### Worked example: tuning the mean nearest-neighbour distance of ScCuS2 (P3m1) through the strain along [0001] under uniaxial stress

Problem: at which strain along [0001] under uniaxial stress does the mean nearest-neighbour distance of ScCuS2 (P3m1) reach 2.3164 Å, within 0.0006 Å? We answer this with PBEsol calculations in SIESTA. Calculations are available only at the following settings: -2.4, -1.6, -0.8 and 0 %.

Starting at 0 %, the calculation yields 2.3288 Å. So far the result is too high. We know that stretching a crystal usually moves its atoms apart. Following that, the next run uses -1.6 % and yields 2.3208 Å.

A straight line through the last two runs reaches the target at about -2.48 %. The nearest available setting is -2.4 %, which gives 2.3167 Å. With this result inside the tolerance, the search ends after three runs.